This part records a search among 13 crystals that contain barium for a maximum zone-centre phonon frequency without LO shift of 714 cm⁻¹, within 20 cm⁻¹. Each candidate was calculated on its own with SevenNet-l3i5 in SevenNet.

Here are the candidates with their bulk modulus, as found in earlier calculations:

<table>
<tr><th>candidate</th><th>bulk modulus (GPa)</th></tr>
<tr><td>Ba2CoNiSe4 (P4mm)</td><td>47</td></tr>
<tr><td>Ba6Na2BiSbO12 (R-3)</td><td>77</td></tr>
<tr><td>RbBaFe4As4 (Cmmm)</td><td>61</td></tr>
<tr><td>BaMgGe (half-Heusler)</td><td>39</td></tr>
<tr><td>BaSr2Hf3O9 (P-3m1)</td><td>162</td></tr>
<tr><td>Ba2GaSbO6 (P4/mmm)</td><td>120</td></tr>
<tr><td>Ba2Bi2Se3O2 (C2/m)</td><td>29</td></tr>
<tr><td>Ba3TiSn2O9 (P-3m1)</td><td>147</td></tr>
<tr><td>Ba3Ru2SnO9 (Cmmm)</td><td>154</td></tr>
<tr><td>Ba3TaRu2O9 (P4/mmm)</td><td>147</td></tr>
<tr><td>Ba3Zr2HfO9 (P4/mmm)</td><td>152</td></tr>
<tr><td>Ba2TaAlO6 (P4/mmm)</td><td>150</td></tr>
<tr><td>Ba3Ti2SnO9 (Cmm2)</td><td>126</td></tr>
</table>

Among crystals that contain barium, the earlier calculations mostly pair a higher bulk modulus with a higher maximum zone-centre phonon frequency without LO shift. I applied this rule only to crystals that contain barium when choosing the next candidate. I calculated Ba2CoNiSe4 first. The result was 227 cm⁻¹. The value lies below the target, so I went on to BaSr2Hf3O9, whose bulk modulus is higher (162 GPa). It gave 807 cm⁻¹. The value lies above the target, so I went on to Ba3TiSn2O9, whose bulk modulus is lower (147 GPa). It gave 705 cm⁻¹. Since this result is within the tolerance, I stopped here. This is the crystal the search was for.